### The biaxial strain in its plane at which AgF (single layer) reaches a chosen mean nearest-neighbour distance

The question was at which biaxial strain in its plane the mean nearest-neighbour distance of AgF (single layer) comes to 2.378 Å, within 0.002 Å. I answered it by calculations with AM05 in SIESTA 5.4.2. Runs are possible only at the following settings: -2, -1, 0, +1 and +2 %.

The first run, at 0 %, gave 2.392 Å. With the result too high, I relied on the fact that stretching a crystal usually moves its atoms apart. That points towards -2 %, which gave 2.377 Å. As this is within the tolerance, no further runs were needed. The search took two runs in total. Interpolating between the runs, exactly 2.378 Å would be reached at about -1.87 %.